One candidate at a time, MACE-MPA-0 calculations in MACE are used to find which of 12 crystals that contain scandium reaches a density of 6.100 g/cm³, to within 0.100 g/cm³. Already available for all candidates is the mean atomic mass:

```
candidate     structure  mean atomic mass (u)
YSc2GaN4           R-3m                    38
Sc2CuPbO6         P-6m2                    46
ScAlBi2O6           R-3                    59
ScPd3        Cu3Au type                    91
ScAlCdO4            R3m                    35
Sc3Sb2S           P-3m1                    68
Ba2Sc3Au3O8         R32                    71
Sc2CoSnO6         P-6m2                    36
Sc2AlInN4          P2/m                    36
Sc3Al2InN6           Cm                    32
Sc2AlIn3N6           P1                    45
Y2ScInN4           R-3m                    49
```

For crystals that contain scandium, a higher mean atomic mass has mostly been found together with a higher density in earlier results. The next candidate was selected on this basis.

The search begins with ScAlCdO4, which gives 4.852 g/cm³.

Too low. Next is Y2ScInN4, whose mean atomic mass is higher (49 u). Result: 6.056 g/cm³.

With this result the search ends, since this crystal is the one being looked for.